Calculations with r2SCAN in VASP are used to find the biaxial strain in the (111) plane that brings the mean nearest-neighbour distance of FeO (rock salt) to 2.1374 Å, within 0.0007 Å. Calculations can be done at 0, +0.8, +1.6 and +2.4 % and at no other setting.

The first run, at 0 %, gives 2.1333 Å. It is known that stretching a crystal usually moves its atoms apart. With the current value too low, the search continues at +0.8 %, which yields 2.1375 Å. With 2.1375 Å at +0.8 %, the target of 2.1374 Å is met after two runs.